**A survey of crystals that contain hafnium in search of a wanted Debye temperature**

Which of 11 crystals that contain hafnium has a Debye temperature of 432 K, within 10 K? We answer this by calculating candidates one by one with r2SCAN+rVV10 in VASP 6.6.1.

Earlier calculations provide the volume per atom of each candidate, and we list these values here.

<table>
<tr><th>candidate</th><th>volume per atom (Å³)</th></tr>
<tr><td>Hf3NbO8 (Pm-3m)</td><td>10.5</td></tr>
<tr><td>HfRh3B (Pm-3m)</td><td>13.7</td></tr>
<tr><td>Hf2Pd (I4/mmm)</td><td>19.0</td></tr>
<tr><td>HfIr3 (Cu3Au type)</td><td>15.2</td></tr>
<tr><td>HfRh3 (Cu3Au type)</td><td>14.9</td></tr>
<tr><td>HfAg3 (Cu3Au type)</td><td>18.3</td></tr>
<tr><td>HfGeN2 (R-3m)</td><td>12.6</td></tr>
<tr><td>HfRu (CsCl type)</td><td>16.7</td></tr>
<tr><td>HfB2 (P6/mmm)</td><td>9.8</td></tr>
<tr><td>HfSiC2 (P-4m2)</td><td>13.0</td></tr>
<tr><td>ZrHfO4 (I-4m2)</td><td>14.0</td></tr>
</table>

In earlier results for crystals that contain hafnium, the volume per atom and the Debye temperature mostly move in opposite directions, those with a larger volume per atom having a lower Debye temperature. We follow this trend in choosing.

1. Starting with HfGeN2, we obtain 485 K.
2. Since the result is too high, we move to HfRh3B, whose volume per atom of 13.7 Å³ is larger. Its result is 428 K.

This is the crystal we wanted, and the search ended after two runs.